Screening elemental crystals for a target linear thermal expansion coefficient at 300 K

This entry records a search among 10 elemental crystals for one with a linear thermal expansion coefficient at 300 K of 7.33 ×10⁻⁶/K, within 0.80 ×10⁻⁶/K. Candidates are calculated one after another with LDA, using Quantum ESPRESSO. For reference, the table below lists the Debye temperature of every candidate from previous calculations.

```
candidate  structure  elastic Debye temperature (K)
Ge          P4_2/mnm                         309.23
C            diamond                        2254.31
Si           diamond                         631.03
Nb               bcc                         190.32
V                bcc                         284.31
Mo               bcc                         476.60
Ir               fcc                         456.70
Mg               hcp                         398.30
Au               fcc                         150.67
Pb               fcc                         114.08
```

Among elemental crystals, a higher Debye temperature has mostly gone with a smaller linear thermal expansion coefficient at 300 K in earlier results. The search uses this to pick the next candidate.

Starting with Si, the result is 2.41 ×10⁻⁶/K.

As the result is too low, the search moves to a lower Debye temperature, choosing Nb (190.32 K). This gives 6.97 ×10⁻⁶/K.

That matches the target of 7.33 ×10⁻⁶/K, and the search stops after two runs.